Let's search 15 crystals that contain germanium for one whose mean nearest-neighbour distance comes to 1.8716 Å, within 0.0500 Å, calculating one candidate at a time with LDA in CP2K 2026.2. The table gives the mean atomic mass for all the candidates, known beforehand.

```
candidate	mean atomic mass (u)
SiGe3Sn2 (P3m1)	80.57
Si3GeSn (R3m)	55.12
Mg3GeO4 (Cm)	26.19
Si5GeN8 (I-4)	23.22
SiGe (P-3m1)	50.36
ScInGe2Te5 (P3m1)	104.78
TiGe2O6 (C222)	32.12
GeBi2Sb2Te7 (P3m1)	135.61
GeBi2I2 (R-3m)	148.88
Ge2Se3S (P3m1)	69.04
Co3MoSi3Ge (R3)	53.70
GaSiGeO6 (P2)	29.60
ZrSiGeSnO8 (Imm2)	36.55
Si2Ge3SnN8 (Pm)	36.06
Ge2C (Imm2)	52.42
```

We can lean on earlier results here. For crystals that contain germanium, a higher mean atomic mass mostly comes with a larger mean nearest-neighbour distance.

Starting with SiGe3Sn2, we get a mean nearest-neighbour distance of 2.4828 Å.

The value is too high. A crystal with a lower mean atomic mass is taken next, GaSiGeO6 (29.60 u), and gives 1.6554 Å.

Taking a straight line through the last two results, the target lands at a mean atomic mass near 42.92 u, so we try ZrSiGeSnO8, at 36.55 u, and get 1.8459 Å.

This is the crystal that meets 1.8716 Å, and we stop.